### Protocol: selecting one of the crystals that contain sulfur by its band gap

Using GPAW with HSE06@PBE, I determine which of 11 crystals that contain sulfur has a band gap of 1.9 eV, to within 0.1 eV, by calculating one candidate after another. I took the crystal structures from a previous relaxation with PBE. Known beforehand is the mean atomic mass of each candidate, as listed here:

```
candidate          mean atomic mass (u)
Li6S2ICl (P4/mmm)                  26.8
Ga2In2SeS3 (Pm)                    68.0
Mg3HgS4 (Cm)                       50.2
Zn2CdS3 (R3)                       56.6
In2TeS (Pmn2_1)                    97.3
Li4GeS2O2 (Cmcm)                   21.8
ZnS (NiAs type)                    48.7
Mo2TeSO12 (I4mm)                   34.0
Hf2SN2 (P-3m1)                     83.4
Cd4Se3S (P-43m)                    89.8
Mg3Se2S (I-4m2)                    43.8
```

Earlier results for crystals that contain sulfur show that those with a higher mean atomic mass mostly have a smaller band gap. I use this to guide the choice of the next candidate.

Run 1: Ga2In2SeS3, with a band gap of 2.3 eV.

Since the result exceeds the target, I choose Hf2SN2, with a higher mean atomic mass of 83.4 u. It yields 1.9 eV.

That matches the target of 1.9 eV within the tolerance, and I stop after two runs.